Which biaxial strain in the (100) plane gives Li2FeO3 (Cmc2_1) a band gap of 0.22 eV, within 0.01 eV? Calculations with PBEsol, carried out in VASP 6.6.1, settle this. No settings other than -1, 0, +1 and +2 % can be run.

The first setting tried is 0 %. It gives 0.26 eV.

This value is too high. One run does not show which way to move, so a second run is made at +1 %. It gives 0.30 eV.

A straight line through the last two runs reaches the target at about −1.0 %. The nearest available setting is −1 %, which gives 0.21 eV.

The target is reached at −1 %, where the value is 0.21 eV. Altogether three runs were made.